## Pressure needed to reach a target Drude plasma energy in Na (bcc)

At which pressure does the Drude plasma energy of Na (bcc) reach 6.2 eV, within 0.1 eV? This is answered here by calculations with r2SCAN+D3(BJ) in VASP. Keep in mind that runs exist only for 0, 2, 4 and 6 GPa, so the answer must be one of these settings.

The first run, at 2 GPa, gives 6.7 eV. Since the result is too high and a single run gives no direction, the next calculation is at 0 GPa. The result is 6.1 eV. Since this lies within the tolerance, the search is finished.